Finding the volume per atom that gives As (Pm-3m) a chosen pressure

Here we look for the volume per atom at which the pressure of As (Pm-3m) equals 3.6 GPa, within 0.2 GPa, based on RPBE calculations in VASP. Runs are available only at the following settings: 18.376, 19.211, 19.764, 20.047, 20.882, 21.717, 22.553 and 23.388 Å³.

A first run at 23.388 Å³ yields -6.7 GPa. Going to 22.553 Å³ is the natural next step, because the value is too low and a smaller volume means a higher pressure. The run at 22.553 Å³ gives -5.0 GPa. A straight line through the last two runs reaches the target at about 18.33 Å³. The nearest available setting is 18.376 Å³, which gives 12.4 GPa. A linear estimate from the last two runs points to about 20.49 Å³. The run is made at 20.882 Å³, the nearest available setting, and yields 0.1 GPa. From a straight line through the two latest results, the target should be reached at roughly 20.17 Å³. At 20.047 Å³, the nearest setting available, the result is 3.0 GPa. The last two runs, joined by a straight line, give an estimate of about 19.87 Å³. The next run therefore goes to 19.764 Å³, the nearest available setting, giving 4.0 GPa. Here the search runs out of settings. The result for 19.764 Å³ and the result for 20.047 Å³ sit on either side of 3.6 GPa, but neither is within the tolerance. Of the two, 19.764 Å³ comes closest with 4.0 GPa. Joining the two results with a straight line reaches 3.6 GPa near 19.88 Å³.